The question is this. At which biaxial strain in the (001) plane does the density of CsSnBr3 (cubic perovskite) reach 4.05 g/cm³, within 0.01 g/cm³? We answer it with calculations using PBEsol in VASP. Only a fixed set of settings can be run: 0, +0.8, +1.6 and +2.4 %.

Our first run is at 0 %. It yields 4.22 g/cm³. Here the result is too high. Since stretching a crystal usually lowers its density, we can tell where to look rather than guess. The next run uses +1.6 %, and it yields 4.11 g/cm³. The last two runs define a straight line. It meets the target at about +2.47 %, so we take the nearest setting, +2.4 %. The result is 4.05 g/cm³. This meets the target of 4.05 g/cm³ within the tolerance. The search took three runs.